Using r2SCAN in VASP, we search 13 crystals of space group Pmm2 that contain phosphorus for one with a maximum zone-centre phonon frequency without LO shift of 400 cm⁻¹, allowing a deviation of 6 cm⁻¹. Candidates are calculated one at a time. From earlier calculations, the candidates have the following values of volume per atom.

| candidate | volume per atom (Å³) |
|---|---|
| Al4Sb2AsP | 25.4 |
| SrPbPBr | 41.9 |
| GaIn3Sb2AsP | 29.5 |
| In4AsP3 | 26.4 |
| Al4AsP3 | 21.0 |
| Al4SbAsP2 | 23.1 |
| Al4As3P | 22.2 |
| GaInSbP | 27.2 |
| CaPbPBr | 38.8 |
| InBSbP | 21.5 |
| AlInBiP | 28.6 |
| GaIn3As2P2 | 25.6 |
| AlInAsP | 24.2 |

In earlier results for crystals of space group Pmm2 that contain phosphorus, the volume per atom and the maximum zone-centre phonon frequency without LO shift mostly move in opposite directions, so a larger volume per atom points to a lower maximum zone-centre phonon frequency without LO shift. This guides the choice.

The first candidate is GaIn3As2P2, with a maximum zone-centre phonon frequency without LO shift of 332 cm⁻¹. The value lies below the target. We therefore choose a crystal with a smaller volume per atom, namely Al4As3P (22.2 Å³), which gives 420 cm⁻¹. The linear estimate from the last two results is a volume per atom of about 23.0 Å³. The closest remaining candidate is Al4SbAsP2, with 23.1 Å³, and it yields 404 cm⁻¹. With a result this close to 400 cm⁻¹, this crystal is the answer, found after three runs.